# Crystals of three elements: identification of a crystal with a specified isotopically pure lattice thermal conductivity at 300 K

Which of 14 crystals of three elements has an isotopically pure lattice thermal conductivity at 300 K of 12.86 W/(m K) within 3.00 W/(m K)? To answer this, the isotopically pure lattice thermal conductivity at 300 K was calculated candidate by candidate using PET-OMat-S in UPET 0.3.1. The candidates and their Debye temperatures, as obtained in earlier calculations, are as follows.

\begin{tabular}{lr}
\hline
candidate & elastic Debye temperature (K) \\
\hline
MgHgS2 (I-42d) & 221 \\
Sc2AlN3 (P-3m1) & 859 \\
Cd2SeS (P3m1) & 198 \\
InAlN2 (P3m1) & 521 \\
Li2CuSb (F-43m) & 308 \\
In3SbP2 (I-4m2) & 237 \\
Cd2TeSe (P-4m2) & 169 \\
LaAlO3 (R-3c) & 628 \\
GaBP2 (P-4m2) & 591 \\
Al3P2N (Cmc2\_1) & 615 \\
Ga2InN3 (P3m1) & 512 \\
ZrCoAs (half-Heusler) & 431 \\
ZnCd3Te4 (P3m1) & 166 \\
ScPdSb (half-Heusler) & 317 \\
\hline
\end{tabular}

Among crystals of three elements, a higher Debye temperature has mostly gone with a higher isotopically pure lattice thermal conductivity at 300 K in earlier results, and the selection was made accordingly. The first candidate is ZnCd3Te4, with an isotopically pure lattice thermal conductivity at 300 K of 3.35 W/(m K). Since the value falls short of the target, In3SbP2 was taken next because of its higher Debye temperature of 237 K. The result is 10.90 W/(m K). This crystal meets the criterion, and the search stops here.